We look for the pressure that gives Si5Sn (Imm2) a lattice parameter b of 11.901 Å, to within 0.004 Å. Each run is an optB86b-vdW calculation in VASP. Each run must use one of the listed settings. These are 0, 0.5, 1 and 1.5 GPa.

The search begins at 0 GPa, with a result of 11.951 Å. Our value is too high. Because pressure usually shortens the lattice parameters, the search moves toward 1 GPa. That run gives 11.903 Å. That is close enough to 11.901 Å. The search stops after two runs.